### Finding a target effective hole mass among single layers

This page records a search among 14 single layers for an effective hole mass of 0.75 mₑ, within 0.10 mₑ. Each candidate is calculated in turn with PBEsol in the unnamed code. The band gap of each candidate, known from earlier calculations, is listed in the table below.

| candidate | band gap (eV) |
|---|---|
| PtSnSe2S2 | 0.7 |
| Sn3ICl5 | 2.2 |
| Sn2BiPCl2 | 0.4 |
| Sn2SbPCl2 | 0.8 |
| Sn2AsPCl2 | 1.5 |
| PbBi2Te4 | 1.0 |
| ZrHf2TiS8 | 0.6 |
| Bi4Sb2Te7S2 | 0.7 |
| As6Te4Se4S | 0.8 |
| Pb3BiSb5Te12 | 0.8 |
| CaHBr | 4.1 |
| PbSb2Te4 | 0.7 |
| Pb2SeSO6 | 3.6 |
| ScBiSb2S6 | 0.9 |

For single layers, earlier results indicate that the effective hole mass is mostly larger when the band gap is larger. This trend was applied when selecting candidates.

The first candidate is PbSb2Te4, for which 0.31 mₑ is obtained. The value lies below the target, and a candidate with a larger band gap is taken: ScBiSb2S6 (0.9 eV), which gives 0.81 mₑ. This crystal is therefore the one that was sought, and the search ends after two runs.